### Exercise: searching crystals of two elements for a wanted Drude plasma energy

Which crystal has a Drude plasma energy of 5.1 eV, within 0.2 eV? There are 11 crystals of two elements to choose from. We calculate the Drude plasma energy for one at a time, with PBEsol in FLEUR. We already know the Fermi velocity of every candidate from earlier calculations. The values are as follows.

| candidate | mean Fermi velocity (×10⁵ m/s) |
|---|---|
| TiGa (P4/mmm) | 4.3 |
| HfB (rock salt) | 7.0 |
| ZrC (rock salt) | 5.6 |
| TiH2 (fluorite) | 1.9 |
| LiIr (WC type) | 4.4 |
| ScH2 (fluorite) | 5.7 |
| AlIr (CsCl type) | 4.6 |
| ScAl (CsCl type) | 4.5 |
| WMo (CsCl type) | 6.4 |
| MoC (WC type) | 5.7 |
| InSe (rock salt) | 8.8 |

Among crystals of two elements, a higher Fermi velocity mostly goes with a higher Drude plasma energy. This is known from earlier results, and it guides our choice.

Start with TiH2. Its Drude plasma energy is 2.9 eV. We are too low. A crystal with a higher Fermi velocity should help. LiIr has 4.4 ×10⁵ m/s and gives 7.1 eV. The value is above the target. The next candidate should have a lower Fermi velocity. We take TiGa, whose Fermi velocity is 4.3 ×10⁵ m/s. The result is 5.0 eV. This crystal meets the target of 5.1 eV. We stop after three runs.